## Crystals of space group Immm screened for a given density

Among 9 crystals of space group Immm, one with a density of 1.76 g/cm³ ± 0.20 g/cm³ is to be found. PBEsol calculations in VASP 6.6.1 are made for one candidate at a time. The mean atomic mass is already known for each candidate and is listed below.

```
candidate  mean atomic mass (u)
ScAl2As3                  53.95
Mg                        24.30
LiSiI5                    95.65
Sr2BiSb2                 125.55
B2BiSb3                   99.31
Al                        26.98
MgBH5                      5.74
MgGaF5                    27.00
Mg2BiAs2                  81.49
```

Previous calculations on crystals of space group Immm mostly show a higher density for those with a higher mean atomic mass. The search was guided accordingly. For Al, the first candidate, a density of 2.77 g/cm³ is calculated. The result is above the target. MgBH5, whose mean atomic mass is lower (5.74 u), is calculated next, and 1.09 g/cm³ is obtained. The linear estimate from the last two results is a mean atomic mass of about 14.21 u. The remaining candidate nearest to that is Mg, at 24.30 u, and it gave 1.78 g/cm³. The search is complete at this point. The crystal sought is this one, found after three runs.